# Selecting from crystals that contain manganese by maximum atomic spin moment

The task: find one of 13 crystals that contain manganese whose maximum atomic spin moment is 2.454 μB, within 0.070 μB. We calculate candidates one by one with PBEsol in GPAW 26.7.0.

We already know the volume per atom of every candidate from earlier calculations. Here they are.

| candidate | structure | volume per atom (Å³) |
|---|---|---|
| CaMnSeS | Cm | 20.57 |
| MnCdBi2 | P4/nmm | 23.64 |
| MnCoNi2 | C2/m | 10.76 |
| Cs2MnTlF6 | Fm-3m | 18.98 |
| HfMnSi2Pb2 | C2/m | 20.02 |
| Mn2Fe3Co3 | Pmmm | 10.99 |
| Nb2MnCo3 | P6_3/mmc | 12.41 |
| Mn3Zn4Fe | P4/mmm | 12.53 |
| MnCo6Pt | Fm-3m | 11.31 |
| MnNi6Sn | Fm-3m | 11.66 |
| MnCo2Ni4Pt | I4/mmm | 11.34 |
| MnHgF4 | P-43m | 18.40 |
| MnRhAs | P-62m | 14.26 |

Earlier data on crystals that contain manganese show a trend. Those with a larger volume per atom mostly also have a larger maximum atomic spin moment. We let this trend guide the search.

We start with Mn3Zn4Fe. The result is 2.703 μB. Too high. MnCo2Ni4Pt has a smaller volume per atom, 11.34 Å³. Its result is 3.086 μB. Against expectation, MnCo2Ni4Pt takes us further from the target. Other factors besides the volume per atom matter. We keep searching. We need a lower value, so we move to a smaller volume per atom. MnCoNi2 has 10.76 Å³ and gives 2.458 μB. This is the crystal we are looking for, so the search ends.